## Finding a density match among crystals of space group P6_3mc

Which of 17 crystals of space group P6_3mc has a density of 4.763 g/cm³, within 0.200 g/cm³? Candidates are calculated one by one with MACE-MPA-0 in MACE 0.3.16. Known mean atomic mass for each candidate:

| candidate | mean atomic mass (u) |
|---|---|
| Ti3NbO8 | 30.37 |
| CuCSN | 30.41 |
| ZnS | 48.72 |
| SiGeO4 | 27.45 |
| CaIn2SbP | 84.49 |
| ZrSiO4 | 30.55 |
| Sc5C3N | 30.54 |
| NbCrAlC | 45.97 |
| Zn2SeS | 60.45 |
| ZnSe | 72.18 |
| ZnTe | 96.49 |
| CaMnS3 | 38.24 |
| MgZn2Te3 | 89.64 |
| La7Ni3 | 114.84 |
| LaAuSn | 151.53 |
| KMgAs | 46.11 |
| VAlC2 | 25.49 |

Guide for the selection: in earlier results for crystals of space group P6_3mc, mean atomic masses and densities mostly rise together.

Starting point ZnTe, result 5.363 g/cm³. Result too high. Next candidate CaIn2SbP, mean atomic mass 84.49 u, lower than before. Result 4.806 g/cm³. The result is close enough to 4.763 g/cm³, so this crystal is the one. Search finished.